Target: a volume per atom of 10.668 Å³ ± 0.010 Å³ for TaNbN2 (P3m1), by adjusting the strain along [11-20] under uniaxial stress. Calculations: rSCAN, VASP. The calculations can be run at -2, -1, 0, +1 and +2 % and at no other settings.

At -2 %, the calculation gives 10.500 Å³. The value so far is too low. Since stretching a crystal usually gives it more volume, the next setting is -1 %, which gives 10.556 Å³.

A linear estimate from the last two points puts the target near +1.0 %. We run at +1 %, the closest setting, and get 10.662 Å³. With this result inside the tolerance, the search is complete.